**Finding a suitable elastic constant C44 among crystals that contain tin**

The aim is to find, among 13 crystals that contain tin, a crystal with an elastic constant C44 of 21.87 GPa, allowing 3.00 GPa. Calculations with MACE-MPA-0 in MACE are done for one candidate after another. As a starting point, the following table gives the mean nearest-neighbour distance of each candidate, taken from earlier calculations.

| candidate | structure | mean nearest-neighbour distance (Å) |
|---|---|---|
| Zn2SnO4 | spinel | 2.0378 |
| Mg4SiSn3N8 | P3m1 | 1.9560 |
| Eu2TiSnO6 | P4/mmm | 2.1420 |
| ScSi4Sn3 | Pm-3m | 2.7977 |
| InNi6Sn | P-6m2 | 2.5559 |
| NbGe2Sn | P-4m2 | 2.5918 |
| ZrSn3S8 | R-3m | 2.5956 |
| MgSnS2 | P4/mmm | 2.7869 |
| NiAuSn | I4/mmm | 2.6902 |
| SrTi2SnO6 | P4/mmm | 2.1335 |
| Si2Ge3Sn | I-4m2 | 2.4631 |
| GeSn2C | R3m | 2.3245 |
| Cu4SiSnO8 | I-4 | 1.8364 |

Among crystals that contain tin, a larger mean nearest-neighbour distance has mostly gone together with a lower elastic constant C44 in earlier results, and the search makes use of this. The first candidate is SrTi2SnO6, and its elastic constant C44 comes out as 85.91 GPa. As the value is too high, the next candidate should have a larger mean nearest-neighbour distance. For ScSi4Sn3, with 2.7977 Å, the calculation gives 5.97 GPa. Drawing a straight line through the two most recent results, the target corresponds to a mean nearest-neighbour distance of roughly 2.6656 Å. Of the candidates left, NiAuSn (2.6902 Å) is nearest, and its result is 13.22 GPa. Fitting a straight line to the last two results places the target at a mean nearest-neighbour distance of about 2.5619 Å. Among those left, InNi6Sn with 2.5559 Å comes closest, and the calculation returns 58.62 GPa. From a linear estimate based on the last two results, the target should lie at a mean nearest-neighbour distance near 2.6646 Å. The nearest remaining candidate, ZrSn3S8 at 2.5956 Å, gives 19.72 GPa. That crystal meets the target within the tolerance, so the search concludes here, having taken five runs.